Finding the thickness of a film with (001) faces that gives FeB (Cmcm) a chosen net spin moment per atom

The question now is at which thickness of a film with (001) faces the net spin moment per atom of FeB (Cmcm) reaches 0.653 μB, to within 0.004 μB. I answer it with PBEsol calculations in GPAW. Runs are possible at 4.4, 5.9, 7.4 and 8.9 Å, and at no other settings.

To start, I take 4.4 Å and get 0.742 μB. My first run used a setting at one end of the range, and the value came out too high. That leaves settings on one side only, so I try 5.9 Å next, which gives 0.719 μB. I have not gone far enough yet, although the direction is right. At 7.4 Å I get 0.671 μB. The last step went the right way but not far enough, so I go on to 8.9 Å. This gives 0.654 μB. This is near enough to 0.653 μB, and the search is finished.

Here I summarise all of the runs above, keeping the order in which I made them.

```
thickness (Å)	net moment per atom (μB)
4.4	0.742
5.9	0.719
7.4	0.671
8.9	0.654
```